Ge (diamond): setting the electron affinity by thickness of a hydrogen-capped film with (111) faces

The goal is the thickness of a hydrogen-capped film with (111) faces at which Ge (diamond) has an electron affinity of 4.227 eV, to within 0.005 eV. Runs use PBEsol in VASP. The geometries used here were relaxed with PBE in a separate step. Runs are restricted to 6.7, 10, 13.3 and 16.6 Å, and no other settings can be requested.

Starting at 6.7 Å, the result is 4.139 eV. 13.3 Å is tried next and gives 4.242 eV. It was the only direction left, because the first run used an extreme setting and its value was too low. With the target between 6.7 Å and 13.3 Å, 10 Å is the next setting. The result is 4.230 eV. This is within the tolerance, so the search ends.